**On the strain along [001] under uniaxial stress required for a prescribed uniaxial stress of ZrTiO4 (Cmmm)**

This section determines the strain along [001] under uniaxial stress at which the uniaxial stress of ZrTiO4 (Cmmm) equals -2.58 GPa to within 0.50 GPa, using PBE calculations in VASP 6.6.1. Within the present scheme, calculations are possible exclusively at -1.5, -0.75, +0.75 and +1.5 %.

A first calculation at +1.5 % gives 4.81 GPa. The current value is too high. It is known that more stretching needs more tensile stress. The search therefore moves to +0.75 %, which yields 2.46 GPa.

A linear estimate from the last two runs gives about -0.86 %. Since -0.75 % is the nearest available setting, it is used next, yielding -2.56 GPa. This value meets the target of -2.58 GPa within the tolerance, and no further run is needed.